We want to find the pressure at which MgZnSeS (P3m1) has a minimum direct gap of 1.86 eV, give or take 0.02 eV. The runs use PBEsol in GPAW 26.7.0. Only the following settings are available for runs: 0, 1.5, 3 and 6 GPa.

Our first setting is 6 GPa, which gives 2.16 eV. With the first run at the end of the range already too high, every remaining candidate lies on one side. The workflow picks 3 GPa and obtains 2.02 eV. Going by a straight line through the two latest results, the target should be at roughly -0.4 GPa. So we take 0 GPa, the nearest available, and obtain 1.85 eV. This meets the target within the tolerance. The search took three runs in total.